Which of 11 crystals that contain aluminium has a Young's modulus of 279.63 GPa, within 9.00 GPa, is determined with PET-OMAD-S in UPET, the Young's modulus being calculated for one candidate at a time. The table below lists the formation energy of the candidates as known from earlier calculations.

| candidate | structure | formation energy (eV/atom) |
|---|---|---|
| Al4Sb2AsP | Cm | −0.278 |
| Al5Tl2 | C2/m | 0.147 |
| YAlIn2N4 | P2/m | −0.589 |
| Al5SbAs2P2 | R3m | −0.387 |
| AlIn3SbAsP2 | Cm | −0.185 |
| NbAlWN3 | P-62m | −0.885 |
| AlIn4BAs6 | P3m1 | −0.018 |
| La2Al4Cu3Ag3 | Amm2 | −0.326 |
| AlGa5N6 | P3m1 | −0.756 |
| Al3GaInSb5 | Cm | −0.105 |
| Al4GaIn5As6P4 | Pm | −0.304 |

Earlier results for crystals that contain aluminium indicate that a higher formation energy mostly comes with a lower Young's modulus, and the candidates are chosen with this in mind.

For Al4Sb2AsP, taken first, the Young's modulus is found to be 83.15 GPa. As the value is too low, NbAlWN3 is calculated next, its formation energy being lower at −0.885 eV/atom. The result is 367.57 GPa. Linear estimation from the last two results gives a formation energy of about −0.697 eV/atom. The nearest remaining candidate, AlGa5N6 (−0.756 eV/atom), is calculated and gives 262.52 GPa. No crystal was found. To reach 279.63 GPa, a formation energy between −0.885 eV/atom and −0.756 eV/atom would be required according to the results and the search rule, and no untried candidate has one. The value for AlGa5N6, 262.52 GPa, came closest.